We look for the biaxial strain in the (001) plane that brings the minimum direct gap of ScGa3O6 (Cm) to 2.54 eV (tolerance 0.01 eV), calculating with LDA in CP2K 2026.2. Before the calculations, each structure was relaxed with r2SCAN. Only a fixed set of settings can be run here: 0, +1, +2 and +3 %.

We start at 0 % and get 2.69 eV. We started at the end of the range, and the result came out too high. That leaves settings on one side only. Next is +2 %, which gives 2.54 eV. That matches 2.54 eV within the tolerance, so no more runs are needed.